The effective hole mass of crystals that contain fluorine and a search for a set value

Which of 10 crystals that contain fluorine has an effective hole mass of 3.02 mₑ, within 0.10 mₑ? We calculate the effective hole mass for one candidate at a time, using r2SCAN in VASP. The following table gives the band gap of every candidate, taken from earlier calculations.

```
candidate  structure  band gap (eV)
CsKH2F4         I422          7.292
CsTlF3         Fm-3m          2.486
PbF2        P4_12_12          4.723
RbBiF4          R-3m          5.220
Ca3ZnF8        Pm-3m          5.827
BiF3       ReO3 type          3.509
Sr4H7F         P-43m          1.903
ZnF2          P6_222          4.817
Rb2SnPbF6     P4/mmm          2.347
Tl2SiF6        Fm-3m          5.367
```

For crystals that contain fluorine, earlier results show that the band gap and the effective hole mass mostly rise together. So a larger band gap points to a larger effective hole mass. I chose candidates with this in mind.

We start with Rb2SnPbF6. The result is 0.30 mₑ. This is too low. So we pick a crystal with a larger band gap: Ca3ZnF8, with 5.827 eV. It gives 3.01 mₑ. This is within the tolerance of the target. So this is the crystal we were looking for.